The search looked for a minimum direct gap of 3.8 eV, within 0.3 eV, among 14 crystals of two elements. Each candidate was calculated in turn in VASP at the MGGAC level. The geometries used here came from an earlier relaxation with HSE06+D3.

The mean atomic mass was already known for each candidate and is listed below.

```
candidate  structure  mean atomic mass (u)
Ga2Se5          C2/m                    76
CS2             Pnma                    25
Te2C            Pnma                    89
Se2C            Pbcn                    57
CS2             Pbcn                    25
CO2             Pbcn                    15
AlS         P6_3/mmc                    30
SF6            Im-3m                    21
Se2C            Pnma                    57
HgI           I4/mmm                   164
TiS3          P2_1/m                    36
GaS         P6_3/mmc                    51
NiO2       CdI2 type                    30
InS         P6_3/mmc                    73
```

The choice of candidates followed earlier results for crystals of two elements, in which a higher mean atomic mass mostly came with a smaller minimum direct gap.

TiS3 was calculated first. Its minimum direct gap was 0.7 eV.

Since the value fell short of the target, the next candidate was CO2, with a lower mean atomic mass of 15 u. Its result was 7.9 eV.

Since the value exceeded the target, the next candidate was AlS, with a higher mean atomic mass of 30 u. Its result was 3.2 eV.

To raise the value, SF6 was calculated next, its mean atomic mass being 21 u and thus lower. The result was 8.1 eV.

Too high. The search moved to a higher mean atomic mass and chose CS2 (Pnma), at 25 u, which gave 4.0 eV.

This was the crystal sought, and the search ended after five runs.